Among 11 crystals of space group P3m1, we look for a density of 14.44 g/cm³. A deviation of up to 0.20 g/cm³ is accepted. Candidates are calculated one by one with r2SCAN+D3(BJ)-ATM, using the unnamed plane-wave code. The mean atomic mass is already known for each candidate. The table lists it.

```
candidate	mean atomic mass (u)
AlCuO2	30.63
In4TeSeS2	91.25
HfWCN	97.09
MgZnSeS	50.18
Ga3Sb2As	87.94
GaAlSb2	85.06
ReW3Se3S5	94.58
LaAgSO	73.71
Mo2Se3S	76.81
Ga6As5P	68.66
SiC	20.05
```

Earlier results for crystals of space group P3m1 show that a higher mean atomic mass mostly goes with a higher density. This guides the choice. We calculate MgZnSeS first. It gives 3.70 g/cm³. Since the result is too low, we choose a crystal with a higher mean atomic mass. This is HfWCN, at 97.09 u. Its result is 14.50 g/cm³. The result is within the tolerance of the target. We have found the crystal.